### What thickness of a film with (0001) faces gives Ti3Ga (P6_3/mmc) the mean nearest-neighbour distance we want?

The question here is which thickness of a film with (0001) faces brings the mean nearest-neighbour distance of Ti3Ga (P6_3/mmc) to 2.7361 Å, within 0.0007 Å. We answer it with PBEsol calculations in the unnamed plane-wave code. The choice is limited to the settings that can actually be calculated, namely 6.9, 11.5, 16.1 and 20.7 Å.

We start at 11.5 Å and get 2.7417 Å. It is too high so far, but one run alone cannot tell us which way to move. A second run at 20.7 Å gives 2.7500 Å. That was the wrong direction, so the next run goes the other way, to 6.9 Å, and gives 2.7365 Å. This is close enough to the target of 2.7361 Å, and the search stops.